To find which of 12 crystals of space group C2 has a Young's modulus within 5.00 GPa of 204.13 GPa, I calculated the candidates in turn with PET-OMAD-S+D3(BJ), using UPET.

From earlier calculations, the formation energy of each candidate is already known:

| candidate | formation energy (eV/atom) |
|---|---|
| Al2Cu2SeS3 | −0.789 |
| MgZn5Al4N8 | −0.646 |
| Al3InSb2As2 | −0.149 |
| Mg3Zn3Al4N8 | −0.846 |
| Zn2Cd2Te3Se | −0.346 |
| Al3InAs2N2 | −0.587 |
| Si2GeS6 | −0.584 |
| In2Cu2SeS3 | −0.495 |
| Al2Ga4P5N | −0.451 |
| Ga2Cu2SeS3 | −0.599 |
| Hf3Si3N8 | −1.404 |
| Zn6TeSe3S2 | −0.629 |

For crystals of space group C2, previous results suggest that a higher formation energy tends to mean a lower Young's modulus, and I picked candidates accordingly.

The first crystal I calculated was Al3InSb2As2, which gave 74.33 GPa. Too low. Next I took Mg3Zn3Al4N8, whose formation energy is lower (−0.846 eV/atom), and got 177.83 GPa. As the last result was too low, the search moved to a lower formation energy and took Hf3Si3N8 (−1.404 eV/atom), giving 203.77 GPa. That makes this the crystal I was after, matching 204.13 GPa closely enough.